This search asks at which thickness of a film with (10-10) faces the electron affinity of GaAs (wurtzite) reaches 3.287 eV, within 0.020 eV. PBE0@PBE calculations in GPAW 26.7.0 answer it. We take the crystal structures from relaxations carried out with PBE. Runs exist only at the following settings: 7, 10.5, 14 and 17.5 Å.

Starting at 10.5 Å, the calculation gives 3.439 eV.

The result exceeds the target. To learn which way to move, we add a run at 14 Å and get 3.587 eV.

The direction is wrong. A run on the opposite side, at 7 Å, gives 3.285 eV.

This lies within the tolerance, so the search stops.